At which biaxial strain in the (010) plane does the maximum zone-centre phonon frequency without LO shift of Al3GaO6 (Cm) reach 762.8 cm⁻¹, within 3.0 cm⁻¹? PET-OMAD-S calculations in UPET 0.3.1 answer this. The accessible settings are limited to 0, +1.5, +3 and +4.5 %.

Run one, at 0 %: 793.9 cm⁻¹. The opening run, at an extreme setting, gave too high a value. That leaves settings on a single side. Next is +3 %, with a result of 744.5 cm⁻¹. Drawing a straight line through the last two points puts the target near +1.9 %. At +1.5 %, the nearest available setting, the value is 761.7 cm⁻¹. The value falls within the tolerance, and no further runs are needed.